Matching a target elastic constant C33 within a set of crystals that contain yttrium

Calculations with PET-MAD-S 1.6 in UPET 0.3.1, performed for one candidate at a time, were used to find which of 12 crystals that contain yttrium has an elastic constant C33 of 78.99 GPa, within 10.00 GPa.

Below, the candidates are listed together with their formation energy, taken from earlier calculations.

| candidate | structure | formation energy (eV/atom) |
|---|---|---|
| YSc2Ga2N5 | R-3m | -1.3105 |
| Y2ScInN4 | R3m | -1.5192 |
| Ca2Y2P2C | P-6m2 | -0.8058 |
| LiY6Al | P-6m2 | -0.0200 |
| Y5Si3Ge | P6_3/mcm | -0.7708 |
| YAgSi | P-62m | -0.6503 |
| YAgS2 | P-42_1m | -1.6019 |
| Y2GaInN4 | P4/mmm | -0.9144 |
| YAlN2 | P-4m2 | -1.4519 |
| CsY2AsC | P4mm | -0.5245 |
| Y4GaSb | R-3m | -0.5954 |
| YAlIn2N4 | I-42m | -0.8324 |

In earlier results for crystals that contain yttrium, those with a higher formation energy were mostly found to have a lower elastic constant C33, and the candidates were selected accordingly. The first candidate, Y5Si3Ge, gives an elastic constant C33 of 91.08 GPa. Being too high, the value calls for a higher formation energy. For YAgSi, with -0.6503 eV/atom, the result is 147.72 GPa. Against the expected trend, YAgSi moved the result further from the target. Since the formation energy does not account for everything, we continued. Next, CsY2AsC was chosen for its higher formation energy of -0.5245 eV/atom, since the previous value was too high. It yields 30.04 GPa. Assuming a linear relation between the last two points, the target corresponds to a formation energy of roughly -0.5768 eV/atom. Among the candidates left, Y4GaSb is closest at -0.5954 eV/atom, and it yields 77.82 GPa. No other candidates were needed, because this crystal meets the target of 78.99 GPa within the tolerance.